Finding the pressure at which BaSi (Cmcm) reaches a target lattice parameter a

To locate the pressure at which BaSi (Cmcm) attains a lattice parameter a of 4.995 Å within 0.003 Å, we performed SevenNet-l3i5 calculations in SevenNet 0.13.0 at several settings. The setup permits computations at 0, 0.5, 1 and 1.5 GPa, and no further settings are included in the series.

At 0 GPa, the starting point of the search, the result is 5.047 Å. As the current result is too high and pressure usually shortens the lattice parameters, the search continues on the side this indicates, with 1 GPa. That run gives 5.015 Å. From a straight line through the last two points, the target should lie at about 1.62 GPa. The closest setting that can be used is 1.5 GPa, which yields 4.994 Å. This lies within the tolerance around the target of 4.995 Å, so the search ends here after three runs.